# Tin-doped crystals: selection by substitution energy

A search was made among 12 tin-doped crystals for a substitution energy of 1.418 eV, within 0.200 eV, with each candidate calculated in turn using r2SCAN+rVV10 in the unnamed plane-wave code.

For each candidate, the change in volume per atom obtained in earlier calculations is listed in the table that follows.

```
candidate,crystal structure,defect,change in volume (%)
Bi4Sb2Te9,C2/m,"Sn-doped, cell of 30 atoms",-0.6
ScTaPb2O6,Pmm2,"Sn-doped, cell of 40 atoms",0.1
NiSi,Pnma,"Sn-doped, cell of 32 atoms",2.5
ScAlN2,P-3m1,"Sn-doped, cell of 48 atoms",0.2
Ge3Sb2Se6,R3m,"Sn-doped, cell of 33 atoms",-0.2
Ti2GaN,P6_3/mmc,"Sn-doped, cell of 32 atoms",1.2
ZnSiN2,Pna2_1,"Sn-doped, cell of 32 atoms",3.5
GaCuHg2Se4,I-4,"Sn-doped, cell of 40 atoms",1.9
HgSe,P3_221,"Sn-doped, cell of 24 atoms",-0.5
HgTe,zinc blende,"Sn-doped, cell of 32 atoms",1.8
In2O3,R-3c,"Sn-doped, cell of 40 atoms",0.6
Al3CoNi2,P-3m1,"Sn-doped, cell of 36 atoms",1.8
```

Among tin-doped crystals, a larger change in volume per atom had been found mostly to go with a higher substitution energy in earlier results. The search made use of this trend. Starting with Sn-doped Bi4Sb2Te9, the calculation gave −0.109 eV. Being too low, the result led to the choice of Sn-doped In2O3, a crystal with a larger change in volume per atom of 0.6 %, which yielded 0.636 eV. By a linear estimate from the two latest results, the target corresponds to a change in volume per atom of about 1.9 %. The closest remaining candidate, Sn-doped GaCuHg2Se4 at 1.9 %, yielded 1.413 eV. The crystal was therefore the one sought, and the search concluded.